A pressure of 1.64 GPa, within 0.10 GPa, was sought for ZnF2 (rutile) by varying the biaxial strain in the plane normal to [001]. All runs were performed with PBEsol in the unnamed plane-wave code. Calculations can be performed only at the following settings: -3, -2.4, -1.8, -1.2 and −0.6 %.

The calculation at −0.6 %, the first of the series, gave 0.55 GPa. The result up to this point was too low. This, together with the fact that stretching a crystal lowers the pressure in it, led to −1.8 % being calculated next, and 1.67 GPa was obtained. This result is within the tolerance, so the search was concluded. Exactly 1.64 GPa would be obtained at about −1.768 %, according to interpolation between the runs.